At what biaxial strain in the (0001) plane does the mean nearest-neighbour distance of CuPt (R-3m) reach 2.6038 Å, within 0.0005 Å? Calculations with LDA in VASP 6.6.1 are used to answer this. The available settings are limited to -1, -0.5, 0, +0.5 and +1 %.

We start at +0.5 %, which gives 2.6065 Å. This exceeds the target. A second run at −0.5 % is needed to find the direction, and it gives 2.6118 Å. From a linear estimate through the last two points, the target lies at about +1.01 %. The run at the nearest available setting, +1 %, gives 2.6040 Å. The result lies within the tolerance, so the search stops here.